### Setting the lattice parameter a of MgZnPbS3 (Imm2) through the pressure

At which pressure does the lattice parameter a of MgZnPbS3 (Imm2) reach 3.7519 Å, within 0.0050 Å? Answered by PBE calculations in Quantum ESPRESSO. Only 0, 2, 4 and 6 GPa are available as settings.

The first setting, 0 GPa, gives 3.7867 Å.

Value too high. Because pressure usually shortens the lattice parameters, the search moves to 2 GPa. Result: 3.7516 Å.

That meets the target of 3.7519 Å within tolerance after two runs. Search complete.

By interpolation between runs, 3.7519 Å itself lies at about 1.98 GPa.